At what pressure does the lattice parameter a of Ba2TaBiS6 (Fm-3m) come to 10.23 Å, within 0.02 Å? Calculations with PET-OMat-S in UPET answer this. The available settings are limited to 0, 2, 4 and 8 GPa.

Starting at 4 GPa, the result is 10.08 Å. Our current value is too low, and pressure usually shortens the lattice parameters. The search therefore moves to 0 GPa, which gives 10.27 Å. The target lies between the results at 0 GPa and 4 GPa, so we try 2 GPa, which lies between them. It gives 10.18 Å. The search ends without a match. The target of 10.23 Å falls between the results of the neighbouring settings 0 GPa and 2 GPa, yet both miss it by more than the tolerance. Of the two, 0 GPa comes closest with 10.27 Å. Drawing a straight line between them puts the target at about 0.9 GPa.